This section looks at the transverse strain of NiAuSn (I4/mmm). We look for the strain along [100] under uniaxial stress where it equals -0.49 %, within 0.05 %. All runs use HSE06 in the unnamed code. Only the following settings are possible for the runs: -1.5, -0.75, +0.75 and +1.5 %.

The first run is at +0.75 %. It gives -0.27 %.

The value so far is too high. We know that a crystal that is stretched in one direction usually shrinks across it. So the next run used +1.5 %. It gave -0.52 %.

This is within the tolerance of the target, so the search ends.

By interpolation between the runs, the exact target of -0.49 % lies at about +1.410 %.